# Finding the biaxial strain in the (0001) plane that gives CdSe (wurtzite) a chosen strain normal to the plane

The aim is to find the biaxial strain in the (0001) plane at which CdSe (wurtzite) has a strain normal to the plane of −0.747 %, within 0.100 %. Method: PBEsol in GPAW. The search is limited to -1.6, -0.8, +0.8 and +1.6 %, as runs at other settings are not possible.

The search starts at −0.8 %, with a result of 0.730 %. The current value is too high. It is known that a crystal that is stretched in a plane usually gets thinner across it. This points to +0.8 %, and the run there gives −0.729 %. That result is close enough to −0.747 %. The search stops after two runs.